The task was to find which of 8 crystals that contain gallium had an effective hole mass of 0.41 mₑ, within 0.03 mₑ. The effective hole mass was calculated with rev-vdW-DF2 in Quantum ESPRESSO for one candidate at a time.

Before the search began, we collected the minimum direct gap of each candidate from earlier calculations, as shown in the table.

| candidate | structure | minimum direct gap (eV) |
|---|---|---|
| GaGe2BiS5 | P3m1 | 0.58 |
| GaBN2 | P-62m | 2.42 |
| Ga2PF | R3m | 0.82 |
| GaBP2 | P-6m2 | 0.96 |
| Ga2PI | R3m | 0.93 |
| AlGa2BN4 | P3m1 | 2.49 |
| Ga4TeSe2S | Cm | 0.84 |
| Ga2B2AsN3 | Pmm2 | 1.48 |

Among crystals that contain gallium, earlier results indicated that the effective hole mass was mostly larger where the minimum direct gap was larger. The search was guided by this.

We started with Ga2B2AsN3, which gave 1.18 mₑ. That was too high, so a crystal with a smaller minimum direct gap came next: Ga2PF, whose minimum direct gap was 0.82 eV. It gave 0.11 mₑ. The last two results, joined by a straight line, suggested a minimum direct gap of about 1.01 eV. The next run was therefore for GaBP2, at 0.96 eV, and gave 0.65 mₑ. Drawing a straight line through the last two results gave a minimum direct gap of about 0.90 eV for the target. We chose Ga2PI, whose minimum direct gap of 0.93 eV was nearest among those left, and obtained 0.39 mₑ. This was the crystal in question, found after four runs.